For Hf3V2Se10 (P-3m1), the biaxial strain in the (0001) plane is sought at which the in-plane stress equals 3.26 GPa to within 0.50 GPa. The runs are done with PBE+D3(BJ) in VASP. The available settings are limited to -3, -1.5, +1.5 and +3 %.

Starting at +1.5 % gives a value of 1.88 GPa. So far the value was too low. The next setting, +3 %, lies on the side indicated by the fact that more stretching needs more tensile stress. Its result was 4.45 GPa. Settings +1.5 % and +3 % are next to each other and their results enclose the target of 3.26 GPa. Neither is close enough. The closer of the two is +3 %, at 4.45 GPa. On a straight line between them, the target lies near +2.3 %.